## Finding the biaxial strain in the (001) plane that gives Ti2SnPb3O9 (Cm) the wanted volume per atom

Goal: the biaxial strain in the (001) plane that brings the volume per atom of Ti2SnPb3O9 (Cm) to 14.63 Å³, within 0.02 Å³. Each run is a calculation with PBE in VASP. The calculations can be set up at -0.75, 0, +0.75 and +1.5 %, and at no other settings.

The first run, at −0.75 %, gives 14.47 Å³. So far the result is too low. It is known that stretching a crystal usually gives it more volume. That points to 0 % as the next setting, and it gives 14.63 Å³. The result is within the tolerance, so no further runs are needed. The search took two runs in total.